Here the question is at what pressure the minimum direct gap of LuPO4 (I4_1/amd) comes to 6.52 eV within 0.04 eV, and it is answered by PBEsol calculations run in GPAW 26.7.0. At 0, 5, 10 and 15 GPa, and at no other setting, runs could be performed.

At 0 GPa, the initial value is 5.99 eV. Here the opening run sat at a limit of the range and came out too low. The search therefore turns to the remaining side, where 5 GPa gives 6.23 eV.

From a straight line through the two most recent results, the target should be met at roughly 11.0 GPa. At 10 GPa, the nearest available setting, the result is 6.44 eV. A further step in the same direction, to 15 GPa, gives 6.63 eV. Between the adjacent settings 10 GPa and 15 GPa the results enclose 6.52 eV without either lying within the tolerance. A linear estimate between them gives about 12.1 GPa. The closest of the computed results is 6.44 eV, obtained for 10 GPa.

Below, the complete set of runs described in this section is given in the sequence in which they were made.

| pressure (GPa) | minimum direct gap (eV) |
|---|---|
| 0 | 5.99 |
| 5 | 6.23 |
| 10 | 6.44 |
| 15 | 6.63 |